Our aim is a mean nearest-neighbour distance of 2.6901 Å for CuPt (R-3m), within 0.0030 Å, by choosing the strain along [0001] under uniaxial stress. We find the right setting through SevenNet-0 calculations done with SevenNet 0.13.0. For this question, results are available only for 0, +1.5, +3 and +4.5 %.

Our starting point is +3 %. There the result is 2.7140 Å.
We know that stretching a crystal usually moves its atoms apart. With the current value too high, this points to 0 % as the next setting, and the run there gives 2.6689 Å.
A straight line through the last two runs reaches the target at about +1.4 %. The nearest setting available is +1.5 %, which gives 2.6911 Å.
This value is close enough to the target, so the search is finished.

Let us collect the runs from this section in one table, keeping the order in which they were done.

| strain (%) | mean nearest-neighbour distance (Å) |
|---|---|
| 3 | 2.7140 |
| 0 | 2.6689 |
| 1.5 | 2.6911 |